The task is to determine the biaxial strain in the (001) plane that brings the volume per atom of AlGa2In2Sb5 (Imm2) to 32.0 Å³, allowing a deviation of 0.1 Å³. Each run is a PBE calculation in VASP 6.6.1. Consider only -3, -1.5, 0, +1.5 and +3 %, since runs at any other setting are not possible here.

At 0 %, the calculation yields 32.5 Å³. The current result is too high. It is known that stretching a crystal usually gives it more volume. The search therefore moves to -1.5 %, which gives 32.0 Å³. This lies within the tolerance, and the search ends.